**Search over pressure for a target lattice parameter a in Al2NiRh (P4/mmm)**

Goal: find the pressure at which Al2NiRh (P4/mmm) has a lattice parameter a of 2.9271 Å within 0.0010 Å, using PBEsol calculations in GPAW. At settings other than 0, 1.5, 3, 4.5 and 6 GPa, no runs can be done.

Starting at 0 GPa yields 2.9426 Å. So far the result is too high. Because pressure usually shortens the lattice parameters, the search turns to 3 GPa. The run there gives 2.9278 Å. This falls within the tolerance, so the search for 2.9271 Å ends with two runs.